Which of 15 crystals of space group R-3 reaches a volume per atom of 17.7 Å³, within 0.5 Å³? To answer this, the volume per atom is calculated with LDA in SIESTA 5.4.2, one candidate after another. Each candidate's mean atomic mass is available beforehand and is given in the following table.

| candidate | mean atomic mass (u) |
|---|---|
| MnCoO3 | 32 |
| MgHfO3 | 50 |
| TiZnI6 | 109 |
| GaInO3 | 47 |
| ZrHf2S6 | 71 |
| IrRu3Se8 | 94 |
| AlGaO3 | 29 |
| TiNb2Se6 | 79 |
| CaMgC2O6 | 18 |
| AlGaSe3 | 67 |
| W3MoO12 | 52 |
| YAlO3 | 33 |
| MgZrO3 | 33 |
| CaMo6S8 | 58 |
| LiBiO3 | 53 |

Previous results for crystals of space group R-3 suggest a common trend: where the mean atomic mass is higher, the volume per atom is mostly larger as well, and the search draws on this.

The search opens with AlGaSe3, for which the volume per atom comes to 20.6 Å³. Since this is too high, a crystal with a lower mean atomic mass is taken next: LiBiO3, with a mean atomic mass of 53 u, which gives 12.1 Å³. A linear estimate based on the last two results suggests a mean atomic mass of about 62 u. Of the remaining crystals, CaMo6S8 (58 u) lies nearest to this, and its result is 17.4 Å³. With this result, the crystal in question is identified as the one that was sought, after three runs in total.